# Tuning the volume per atom of Ge (diamond) by uniaxial strain along x

The question is which uniaxial strain along x gives Ge (diamond) a volume per atom of 23.35 Å³, allowing a deviation of 0.10 Å³. I answer it with the unnamed plane-wave code, at the PBEsol level. I can only run calculations at the following settings: -4.19, 0, +1.88 and +4.94 %.

The run at 0 % comes first and gives 22.86 Å³.

So far the result is too low. It is known that stretching a crystal usually gives it more volume. This points me to +4.94 %, and that run gives 23.99 Å³.

The linear estimate through the last two points is +2.1 %. Taking the nearest available setting, +1.88 %, I obtain 23.29 Å³.

This result lies close enough to 23.35 Å³, and the search ends after three runs.